The question here is which of 9 crystals that contain fluorine has a minimum direct gap of 3.05 eV, within 0.20 eV. The minimum direct gap is calculated for one candidate at a time with PBEsol in VASP.

Each candidate's mean atomic mass is known in advance, as the following table shows.

```
candidate                  mean atomic mass (u)
Cs2Pb2Br3F3 (Pmm2)                        97.69
KNa2BiF6 (Fm-3m)                          40.80
Li6MgF8 (Fm-3m)                           14.53
CsSrF3 (cubic perovskite)                 55.50
Tl2SnF6 (Fm-3m)                           71.27
Ba2TiOF6 (Cc)                             45.25
BiOF (R-3m)                               81.33
Na2LiInF6 (Fm-3m)                         28.17
Cs2SiF6 (Fm-3m)                           45.32
```

As earlier results for crystals that contain fluorine show, those with a higher mean atomic mass tend to have a smaller minimum direct gap, which serves as a guide in choosing candidates.

With KNa2BiF6 as the first candidate, the result is 3.81 eV.

To bring the value down, the next candidate is CsSrF3, whose mean atomic mass is higher at 55.50 u. The result is 6.25 eV.

With CsSrF3, the result departs from the target rather than approaching it, so mean atomic mass does not account for everything. The search proceeds. With the value too high, Cs2Pb2Br3F3 follows, having a higher mean atomic mass of 97.69 u. It gives 2.84 eV.

Next comes BiOF, chosen for its lower mean atomic mass of 81.33 u because the last result was too low, and it yields 3.07 eV.

After four runs, BiOF is found to meet the target of 3.05 eV with 3.07 eV.